# Finding the biaxial strain in the (001) plane that gives HfSi2SnO8 (Pm) a chosen density

Calculations with PBEsol, run in VASP, can tell us at which biaxial strain in the (001) plane the density of HfSi2SnO8 (Pm) comes to 6.48 g/cm³, within a tolerance of 0.01 g/cm³. It helps to keep in mind that the calculations cover just 0, +1, +2 and +3 %, and nothing beyond these settings.

We begin at 0 %, which gives 6.65 g/cm³.

With the current result too high, physics offers a clear hint: stretching a crystal usually lowers its density. Following that hint, the search moves to +2 %, which gives 6.53 g/cm³.

The last two points, joined by a straight line, suggest about +2.8 %. So the next run is at +3 %, the nearest setting, with a result of 6.48 g/cm³.

This result is within the tolerance, which brings the search to an end.